# Selecting a crystal from crystals of space group C2 by its Debye temperature

The task is to find, among 10 crystals of space group C2, one with a Debye temperature of 293.08 K to within 10.00 K. I run SevenNet-0 in SevenNet 0.13.0 for one candidate after another.

For each candidate, the volume per atom from earlier calculations is:

```
candidate	volume per atom (Å³)
Nb4AsP3	16.70
Li2Ga2TeO3	17.97
Ta3NbN4	11.00
LaLuSi2O7	13.66
ScInSi2O7	12.15
Li2Ga2TeSe3	25.65
Mg2Ge2AsP3	23.29
Co4Rh3Ru5	13.10
Si3Ge2SnN8	11.28
Li2Ga2TeS3	22.64
```

In earlier results for crystals of space group C2, the Debye temperature mostly went down when the volume per atom went up. This guides the search.

For Si3Ge2SnN8, the first candidate, the Debye temperature comes out as 646.66 K. Above the target. A crystal with a larger volume per atom comes next, Mg2Ge2AsP3 with 23.29 Å³, giving 286.16 K. This crystal meets the target, and I end the search.